## Candidates among crystals that contain gallium for a required maximum zone-centre phonon frequency without LO shift

Among 12 crystals that contain gallium, the one with a maximum zone-centre phonon frequency without LO shift of 350.24 cm⁻¹, within 20.00 cm⁻¹, was sought. The maximum zone-centre phonon frequency without LO shift was calculated for one candidate at a time with PET-OMat-S in UPET. Known values of mean atomic mass for the candidates are given in the table.

| candidate | structure | mean atomic mass (u) |
|---|---|---|
| ScGa2N3 | P6_3mc | 37.74 |
| Al3GaIn2N6 | P3m1 | 38.70 |
| AlGaAg2Te4 | Pc | 102.86 |
| Ga3BSbP3 | P3m1 | 54.33 |
| Ga2FeSe4 | I-42m | 73.03 |
| AlGaBAs3 | P3m1 | 55.38 |
| YGa4N5 | R-3m | 43.78 |
| AlGaSe3 | Imma | 66.72 |
| AlGaMo6 | Pm-3 | 84.05 |
| NbGaCS | R3m | 51.68 |
| GaIn4As3P2 | R3m | 81.57 |
| AlGa3In2N6 | Cm | 45.82 |

Among crystals that contain gallium, a higher mean atomic mass has been found in earlier results to go mostly with a lower maximum zone-centre phonon frequency without LO shift, and the choice of candidates was guided accordingly.

The search was begun with ScGa2N3, for which 681.65 cm⁻¹ was obtained. As the value exceeded the target, GaIn4As3P2, whose mean atomic mass is higher at 81.57 u, was calculated next and gave 309.90 cm⁻¹. By a linear estimate from the two latest results, the target corresponds to a mean atomic mass of about 76.81 u. The closest remaining candidate, Ga2FeSe4 at 73.03 u, yielded 247.29 cm⁻¹. Against the rule of thumb, Ga2FeSe4 led away from the target. The mean atomic mass is thus not the sole factor, and further candidates were considered. As the value fell short of the target, AlGaSe3, whose mean atomic mass is lower at 66.72 u, was calculated next and gave 344.65 cm⁻¹. The search was accordingly concluded, this crystal being the one that was looked for.